Search for a target maximum zone-centre phonon frequency without LO shift among crystals that contain cadmium

Using PET-OMAD-S in UPET 0.3.1, the maximum zone-centre phonon frequency without LO shift is calculated for candidates from a set of 13 crystals that contain cadmium, one after another, until one reaches 450 cm⁻¹ within 20 cm⁻¹.

Before the search, the mean atomic mass of all candidates is known. The values are given below.

| candidate | structure | mean atomic mass (u) |
|---|---|---|
| Be2CdS3 | I-4m2 | 37.77 |
| Cd3Hg3SeS5 | P3m1 | 98.19 |
| SrCaCd4As4 | C2/m | 87.70 |
| MgZnCd2Te4 | Pm | 103.11 |
| CdPb2TeSe2 | Immm | 135.39 |
| Cd6Te3Se2S | Pm | 103.94 |
| Cd7SeS6 | R3m | 75.59 |
| Ta2CdMo | Heusler | 142.56 |
| CdSiAsP | I2_12_12_1 | 61.60 |
| In2CdSe4 | I-4 | 93.99 |
| CdSiN2 | R3m | 42.13 |
| CdHgTeS | P3m1 | 118.16 |
| Sc2CdSe4 | I-4 | 74.03 |

Earlier results for crystals that contain cadmium indicate that the mean atomic mass and the maximum zone-centre phonon frequency without LO shift mostly move in opposite directions. Candidates with a higher mean atomic mass are therefore expected to have a lower maximum zone-centre phonon frequency without LO shift.

For the first candidate, Sc2CdSe4, the calculated maximum zone-centre phonon frequency without LO shift is 286 cm⁻¹. The value falls short of the target. The next choice is CdSiN2, which has a lower mean atomic mass of 42.13 u, and the calculation gives 1065 cm⁻¹. Drawing a straight line through the two most recent results points to a mean atomic mass near 67.31 u. Among the crystals left, CdSiAsP, at 61.60 u, is nearest, and its result is 455 cm⁻¹. This crystal meets the target of 450 cm⁻¹ within the tolerance, and the search ends after three runs.